**Choosing biaxial strain in the (10-10) plane to set the volume per atom of AlGa (R-3m)**

The aim is to find the biaxial strain in the (10-10) plane at which AlGa (R-3m) has a volume per atom of 17.52 Å³, to within 0.03 Å³. I use MACE-MPA-0 in MACE. The settings I can compute are limited to -3, -1.5, 0, +1.5 and +3 %.

At 0 %, the result is 17.32 Å³. So far the result is too low. Because stretching a crystal usually gives it more volume, the next run used +3 %. It gives 17.74 Å³. A straight line through the last two runs reaches the target at about +1.4 %. The nearest available setting is +1.5 %, which gives 17.52 Å³. The value is close enough to 17.52 Å³, so I end the search after three runs.